The aim was to find which of 12 crystals that contain fluorine had a transverse speed of sound of 2.93 km/s, within 0.08 km/s. The transverse speed of sound was calculated with PBEsol in Quantum ESPRESSO 7.5 for one candidate at a time. Previously calculated values of the volume per atom for the candidates were as follows.

\begin{tabular}{lrr}
\hline
candidate & structure & volume per atom (Å³) \\
\hline
KLi3F4 & Pm-3m & 12.23 \\
Cd2HgF6 & Immm & 13.45 \\
HfNF & half-Heusler & 11.20 \\
CaF2 & Pnnm & 15.67 \\
Ba3CdF8 & Pm-3m & 17.76 \\
Cs2HF & P4/mmm & 27.67 \\
BaIF & P4/nmm & 28.01 \\
K2MgZnF6 & Fm-3m & 12.96 \\
MgCd2F6 & P-3m1 & 12.12 \\
Cs2GeF6 & Fm-3m & 19.86 \\
CdF2 & fluorite & 12.98 \\
CaTlF3 & cubic perovskite & 17.29 \\
\hline
\end{tabular}

Earlier results for crystals that contain fluorine showed that those with a larger volume per atom mostly had a lower transverse speed of sound, and this guided the choice of candidates.

For K2MgZnF6, the first candidate, the calculated transverse speed of sound was 3.36 km/s.

Being too high, the result led to the choice of CaF2, a crystal with a larger volume per atom of 15.67 Å³, which yielded 2.93 km/s.

This crystal matched the target of 2.93 km/s, and the search ended after two runs.